Here the strain along [100] under uniaxial stress is varied until the density of FeNi (P4/mmm) lies within 0.02 g/cm³ of 8.97 g/cm³. Every run uses PBEsol and the unnamed program. We are restricted to the settings -3, -1.5, 0, +1.5 and +3 %, since runs are possible at these and at no others.

The opening run is made at 0 %, and it returns 8.82 g/cm³. It is known that stretching a crystal usually lowers its density. With the present result too low, that points us towards −3 %, and the calculation there gives 8.98 g/cm³. That result is close enough to the target of 8.97 g/cm³, and the search ends after two runs. Interpolated between the runs, the setting for exactly 8.97 g/cm³ comes out at about −2.81 %.